Adjusting the band gap of Na5AuSO2 (P4/mmm) by varying the biaxial strain in the (001) plane

The question is at which biaxial strain in the (001) plane the band gap of Na5AuSO2 (P4/mmm) reaches 2.03 eV, within 0.01 eV. Calculations with PBE+D3 in CP2K 2026.2 provide the answer. The underlying structures are those obtained from an earlier relaxation with PBE. Calculations are available only at -2.4, -1.6, -0.8 and 0 %, so the search is confined to these settings.

The value obtained at −1.6 %, the starting point, is 1.99 eV. To learn how the value responds, a second run at −0.8 % follows the first, too low, result. It gives 1.96 eV. Drawing a straight line through the last two points suggests a setting of about −2.67 %. The calculation at −2.4 %, the nearest possible value, gives 2.02 eV. This is close enough to the target of 2.03 eV, and the search ended after three runs.